We look for the pressure that brings the volume per atom of HfPtTe4 (P2/m) to 27.37 Å³ (tolerance 0.10 Å³), using rVV10 in VASP. Runs are possible only at 0, 1, 2 and 4 GPa.

We start at 0 GPa and get 29.91 Å³. With the value too high, the search turns to 1 GPa, because pressure lowers the volume per atom. The run gives 29.07 Å³. The last step went the right way but not far enough, so the next run goes on to 2 GPa. It gives 28.39 Å³. The last two runs, joined by a straight line, point to about 3.5 GPa. The next run, at 4 GPa, the nearest available setting, gives 27.32 Å³. The value falls within the tolerance. No further run is needed.